Finding the strain along [001] under uniaxial stress that gives Al2CoAg (P4/mmm) a set volume per atom

The question is which strain along [001] under uniaxial stress brings the volume per atom of Al2CoAg (P4/mmm) to 13.783 Å³, within 0.006 Å³. Each run uses MACE-MPA-0 in MACE. The search is limited to runs at -1, 0, +1 and +2 %.

Run one: 0 %, with 13.802 Å³. The value so far is too high. Since stretching a crystal usually gives it more volume, the next run uses -1 %, which gives 13.772 Å³. No setting meets the target of 13.783 Å³. It lies between the results of the neighbouring settings -1 % and 0 %, but neither is within tolerance. The closest is -1 %, at 13.772 Å³. A straight line between the two results reaches the target at about -0.6 %.